Tuning the density of TaCo3 (R-3m) by biaxial strain in the (0001) plane

For TaCo3 (R-3m), which biaxial strain in the (0001) plane gives a density of 13.08 g/cm³, within 0.03 g/cm³? Each run is a PET-OMAD-S calculation in UPET 0.3.1. The set of possible settings is fixed. It consists of -1.2, 0, +1.2 and +2.4 %.

At 0 %, the first run gives 12.89 g/cm³. Because stretching a crystal usually lowers its density and the current value is too low, the next setting to try is −1.2 %. This yields 13.09 g/cm³. This meets the target: −1.2 %, with 13.09 g/cm³. It took two runs. The runs, interpolated, place exactly 13.08 g/cm³ near −1.14 %.